Minimum direct gap among crystals that contain scandium

The aim is to find, among 12 crystals that contain scandium, one with a minimum direct gap of 4.420 eV within 0.100 eV. Candidates are calculated one after the other with LAK in VASP 6.6.1. Values of the mean nearest-neighbour distance for all candidates were available from earlier calculations and are collected below.

```
candidate          structure  mean nearest-neighbour distance (Å)
ScHO2                   Pa-3                               1.4479
YSc2AlO6                  R3                               2.0017
Sc2Si2O7                C2/m                               1.7112
Li2ScRhO4              P-3m1                               1.8512
ScAlIn2N4                 Cm                               2.0260
Sc2AlN3                P-3m1                               2.1763
BaSrScSbO6                R3                               2.1631
ScBiO3      cubic perovskite                               2.2136
YScInN3                 P3m1                               2.3408
Sc2Al2InN5              R-3m                               2.1755
ScTlS2              P6_3/mmc                               2.7899
ScNbPb2O6               Amm2                               2.0575
```

For crystals that contain scandium, earlier results indicate that the minimum direct gap is mostly smaller where the mean nearest-neighbour distance is larger. The choice of candidates follows this.

We start with BaSrScSbO6, which gives 4.545 eV.

The value is too high, so we turn to Sc2AlN3, whose mean nearest-neighbour distance is larger at 2.1763 Å. Its result is 2.512 eV.

The result falls short of the target. The next candidate therefore has a smaller mean nearest-neighbour distance: Sc2Al2InN5 (2.1755 Å), which gives 2.920 eV.

For the target of 4.420 eV, the computed values and the search rule place the required mean nearest-neighbour distance between 2.1631 Å and 2.1755 Å. No remaining candidate has mean nearest-neighbour distance in this range, so the search was stopped after three runs. The nearest value obtained was 4.545 eV, for BaSrScSbO6.